Among 12 crystals of three elements, we want one with a minimum direct gap of 0.612 eV, accepting a deviation of up to 0.100 eV. The candidates are run one by one with r2SCANh in VASP. Before these calculations, the structures had already been relaxed with PBE. The mean atomic mass is already known for each candidate and is listed in the table below.

| candidate | structure | mean atomic mass (u) |
|---|---|---|
| Si2Ge2Sn | R3m | 64 |
| Ga4SbAs3 | P-43m | 78 |
| Pb2SeS | C2/m | 131 |
| Zn2TeSe | P3m1 | 84 |
| Sr3CaSe4 | Cmmm | 77 |
| ZrTiSe4 | P2_1 | 76 |
| Mn2BiCl | P-6m2 | 89 |
| Sc2InN3 | P-3m1 | 41 |
| ZrTiO4 | P2_1 | 34 |
| ScGaO3 | Pnma | 33 |
| SnSiO4 | P-42_1m | 35 |
| Al2AsP | P3m1 | 40 |

Among crystals of three elements, a higher mean atomic mass has mostly gone together with a smaller minimum direct gap in earlier results. That trend helps decide which candidate to try next.

The first candidate is Sc2InN3, and its minimum direct gap comes out as 3.257 eV. The result is above the target, which points to a crystal with a higher mean atomic mass. Next is Mn2BiCl (89 u), giving 0.608 eV. This crystal meets the target within the tolerance, so no further candidates were needed after two runs.